Out of 15 crystals that contain palladium, we look for a crystal whose Debye temperature comes to 320.3 K, allowing 5.0 K. Its Debye temperature is computed candidate by candidate with PBE in GPAW.

Before the search begins, it helps to recall the mean nearest-neighbour distance of each candidate, which earlier calculations have already provided. These values are given in the following table.

| candidate | structure | mean nearest-neighbour distance (Å) |
|---|---|---|
| LuZnAlPd | F-43m | 2.84 |
| InPd | CsCl type | 2.86 |
| CaPd2 | cubic Laves | 2.89 |
| PdPt3 | Cu3Au type | 2.80 |
| LiMgPd2 | Heusler | 2.69 |
| ScTaPd2Sn2 | R3m | 2.69 |
| Pd3Ge | Cu3Au type | 2.78 |
| CoPd3 | Cu3Au type | 2.73 |
| PdRu3 | Cu3Au type | 2.71 |
| MnPd3 | Cu3Au type | 2.77 |
| PdSi | CsCl type | 2.66 |
| Cu2PdPt | C2/m | 2.66 |
| Cu3Pd | Cu3Au type | 2.64 |
| PdAs2 | Pa-3 | 2.48 |
| ScPdSb | half-Heusler | 2.76 |

Among crystals that contain palladium, a larger mean nearest-neighbour distance has mostly gone together with a lower Debye temperature in earlier results, and the search uses this to decide which candidate to try. Taking Cu2PdPt first, we obtain 312.8 K. Since the value lies below the target, we turn to a crystal with a smaller mean nearest-neighbour distance, namely Cu3Pd with 2.64 Å, and obtain 316.9 K. This crystal is therefore the one the search was looking for.